To find the pressure at which CsAuBr2Cl (Cm) had a density of 5.984 g/cm³, within 0.020 g/cm³, a series of PBEsol calculations was run in GPAW 26.7.0. Only the settings 0, 0.5, 1, 1.5 and 2 GPa were available for the runs.

At 0 GPa, the first run gave 5.477 g/cm³. At this stage the result was too low. It is known that pressure raises the density, so the search moved to 0.5 GPa. There the value was 5.627 g/cm³. A straight line through the last two runs reached the target at about 1.69 GPa. The nearest available setting was 1.5 GPa, which gave 5.870 g/cm³. Drawing a straight line through the last two results placed the target near 1.97 GPa. The closest setting available was 2 GPa, and it gave 5.975 g/cm³. That value was close enough to 5.984 g/cm³, and no further runs were made. In total the search took four runs.